# Searching crystals of four elements for a target effective electron mass

The task is to find, among 8 crystals of four elements, a crystal whose effective electron mass lies within 0.020 mₑ of 0.645 mₑ. Candidates are calculated one after the other with r2SCAN in the unnamed plane-wave code. All structures used here had first been relaxed with PBE+D3(BJ). The following table lists the band gap of each candidate, taken from earlier calculations.

| candidate | band gap (eV) |
|---|---|
| TiSn2Se3S3 (P3m1) | 0.456 |
| W3MoS6O2 (Cm) | 0.932 |
| W3MoS4O4 (Cm) | 0.846 |
| W3MoS2O6 (Cm) | 0.932 |
| LiBiSO (P4/nmm) | 1.970 |
| YPbPI2 (P-6m2) | 0.785 |
| ZnHgH3F (Amm2) | 1.838 |
| CdHgH3F (Amm2) | 1.589 |

Since earlier results for crystals of four elements show that those with a larger band gap mostly have a smaller effective electron mass, the band gap of each candidate offered a guide to where its effective electron mass would lie. The first result is that of TiSn2Se3S3: 0.807 mₑ. The result is too high. Turning to a larger band gap, the next candidate is W3MoS4O4 (0.846 eV), which gives 0.638 mₑ. This is the crystal sought, since its result meets the target of 0.645 mₑ.